I wanted the pressure at which LaFeAsO (P4/nmm) has a mean nearest-neighbour distance of 2.278 Å, to within 0.003 Å. To find it, I ran PBEsol in Quantum ESPRESSO. I have 0, 4, 8, 12 and 16 GPa to choose from when setting up runs, and nothing in between.

The first run, at 0 GPa, gives 2.329 Å.

The result so far is too high. Since pressure usually brings the atoms closer together, I moved to 4 GPa, which gives 2.314 Å.

By a straight line through the two latest results the target lies at about 13.6 GPa. At 12 GPa, the closest available, I get 2.290 Å.

From a linear estimate over the last two runs, the target should be near 16.0 GPa. The nearest setting I can use is 16 GPa: 2.279 Å.

That is close enough to 2.278 Å, so I ended the search here.

For reference, I have collected all of these runs below in the order I ran them.

| pressure (GPa) | mean nearest-neighbour distance (Å) |
|---|---|
| 0 | 2.329 |
| 4 | 2.314 |
| 12 | 2.290 |
| 16 | 2.279 |